Finding the biaxial strain in the (11-20) plane that gives K4HgP2 (R-3m) a chosen mean nearest-neighbour distance

At which biaxial strain in the (11-20) plane does the mean nearest-neighbour distance of K4HgP2 (R-3m) reach 2.8812 Å, within 0.0010 Å? We answer this with calculations using PBEsol in VASP. The runs are limited to -0.5, 0, +0.5 and +1 %.

The first run is at 0 %. It gives 2.8916 Å. The result so far is too high. We know that stretching a crystal usually moves its atoms apart. So the next run uses -0.5 %. It gives 2.8810 Å. This result matches 2.8812 Å within the tolerance. So the search is complete. To hit exactly 2.8812 Å, the setting would be about -0.491 %. This follows from interpolation between the runs.